## Selecting among films that contain indium by surface energy

Which of the 14 films that contain indium has a surface energy of −0.12 J/m²? A result within 0.03 J/m² is accepted, and the surface energy is obtained for each candidate separately from CHGNet 0.3.0 calculations in the chgnet package.

Earlier calculations give the mean nearest-neighbour distance of the candidates, which is tabulated below.

| candidate | crystal structure | film | mean nearest-neighbour distance (Å) |
|---|---|---|---|
| Al2In2P3N(11-20) | P3m1 | 9.6 Å | 2.2889 |
| InAlN2(11-20) | R3m | 9.9 Å | 1.9364 |
| InCuSe2(110) | I-42d | 6.2 Å | 2.4285 |
| In3SbP2(010) | Imm2 | 12.9 Å | 2.5898 |
| Al2InSb3(11-20) | P3m1 | 6.7 Å | 2.6721 |
| NaInO2(10-10) | R-3m | 5.7 Å | 2.1525 |
| InP(110) | zinc blende | 12.5 Å | 2.5278 |
| GaInP2(11-20) | R3m | 6.0 Å | 2.3893 |
| Ga2In3As5(100) | I-4m2 | 6.4 Å | 2.5491 |
| AlGaIn2N4(11-20) | P3m1 | 5.1 Å | 1.9355 |
| InBi(100) | P4/nmm | 7.3 Å | 3.0237 |
| K2InTl(110) | F-43m | 11.6 Å | 3.2062 |
| LuInAu2(110) | Heusler | 4.9 Å | 2.9177 |
| In2SbAs(11-20) | P3m1 | 6.7 Å | 2.6752 |

Earlier results for films that contain indium show that those with a larger mean nearest-neighbour distance mostly have a lower surface energy. This is used to guide the choice of the next candidate.

The first candidate chosen is Ga2In3As5(100). Its surface energy is calculated as 0.20 J/m². This is too high, so a crystal with a larger mean nearest-neighbour distance is taken next: LuInAu2(110), whose mean nearest-neighbour distance is 2.9177 Å. It gives 0.37 J/m². Against expectation, LuInAu2(110) has taken the search further from the target. Thus the mean nearest-neighbour distance alone does not decide the outcome, and further candidates must be tried. Since the result exceeds the target, the next candidate should have a larger mean nearest-neighbour distance. K2InTl(110) is chosen (3.2062 Å), and −0.12 J/m² is obtained. This crystal meets the target within the tolerance, and no further candidates are examined after three runs.